# Selection from crystals that contain cadmium by effective hole mass

Which of 14 crystals that contain cadmium has an effective hole mass of 0.88 mₑ, within 0.04 mₑ? Candidates were calculated one at a time with optB88-vdW in CP2K 2026.2.

The candidates, with their minimum direct gap from earlier calculations, were as follows.

| candidate | structure | minimum direct gap (eV) |
|---|---|---|
| Zn3CdSeS3 | P3m1 | 1.162 |
| CdGe2Br6 | P-3m1 | 2.234 |
| Y2CdS4 | spinel | 1.111 |
| Sc2CdS4 | spinel | 0.966 |
| CsLuCdS3 | Cmcm | 2.553 |
| Zn3CdTe4 | P3m1 | 0.666 |
| CdSe | wurtzite | 0.433 |
| CsCdCl3 | cubic perovskite | 2.055 |
| Ga2CdS4 | spinel | 1.178 |
| CdS | zinc blende | 0.884 |
| CsLuCdSe3 | Cmcm | 2.006 |
| CdH2O2 | P-3m1 | 2.001 |
| La2CdS4 | spinel | 0.962 |
| Cd3PbS4 | R3m | 1.279 |

Among crystals that contain cadmium, earlier results had shown that the effective hole mass was mostly larger where the minimum direct gap was larger. The candidates were picked with this in mind. The search began with Zn3CdTe4, which gave 0.20 mₑ. This was too low, so a crystal with a larger minimum direct gap came next: CdH2O2, whose minimum direct gap was 2.001 eV. It gave 1.21 mₑ. Being too high, the result pointed to a smaller minimum direct gap. Cd3PbS4 (1.279 eV) was calculated next and gave 0.97 mₑ. A straight line through the last two results put the target at a minimum direct gap of about 1.008 eV. Of the candidates left, Sc2CdS4 came nearest, at 0.966 eV, and gave 0.44 mₑ. From the last two results, a linear estimate placed the target near a minimum direct gap of 1.226 eV. The candidate closest to this, Ga2CdS4 with 1.178 eV, gave 0.74 mₑ. The search ended without a match. From the results so far and the rule that guided the search, the wanted crystal was expected to have a minimum direct gap between 1.178 eV and 1.279 eV, but none of the untried candidates fell in that range. The closest result was that of Cd3PbS4, at 0.97 mₑ.